The question here is which of 14 crystals that contain ruthenium has a density of states near the Fermi level of 0.99 states/eV per atom, within 0.03 states/eV per atom. The density of states near the Fermi level is calculated with LDA in SIESTA 5.4.2, one candidate at a time. The geometries used here come from an earlier relaxation with PBEsol.

The mean atomic mass of each candidate is already known and is listed below.

```
candidate,structure,mean atomic mass (u)
CoRuSi4,R-3m,45
Co2NiRu2,R3m,76
CoIr2Ru3,C2/m,124
Co4NiRuGe4,P4/mmm,69
CoIrRu2,P-6m2,113
IrRu,WC type,147
RuWO5,I4mm,52
MgZrInRu,F-43m,83
Pt3RuSi3Ge,R3,105
Sr2RuSnO6,P4/mmm,49
TaRuN,P4/nmm,99
NiRuSi4,R-3m,45
Mn3PtRu2Sb3,P3m1,103
Al4CuRu,P4/mmm,45
```

Earlier results for crystals that contain ruthenium show that those with a higher mean atomic mass mostly have a higher density of states near the Fermi level. This guides the choice of the next candidate.

The search opens with Mn3PtRu2Sb3, whose density of states near the Fermi level is 0.67 states/eV per atom. Since the result is too low, we move to CoIr2Ru3, whose mean atomic mass of 124 u is higher. Its result is 1.05 states/eV per atom. Joining the two most recent results by a straight line, the target should lie at a mean atomic mass of roughly 121 u. We therefore try CoIrRu2 (113 u) and obtain 1.00 states/eV per atom. This is the crystal that was sought, so the search ends here.